**Finding the biaxial strain in the (001) plane that gives CuGe2N3 (Cmc2_1) a set volume per atom**

Quantum ESPRESSO 7.5 calculations with PBE guide the search. The target is a volume per atom of 11.416 Å³ for CuGe2N3 (Cmc2_1), within 0.020 Å³. We vary the biaxial strain in the (001) plane. Only a fixed set of settings is available: -2.4, -1.6, -0.8 and 0 %.

The first run, at -1.6 %, gives 11.285 Å³.

Here stretching a crystal usually gives it more volume. Our result is too low, so 0 % is the sensible next step. It yields 11.551 Å³.

We draw a straight line through the last two results. It hits the target near -0.81 %. We run at -0.8 %, the closest setting, and get 11.423 Å³.

We are within the tolerance now, and the search stops after three runs.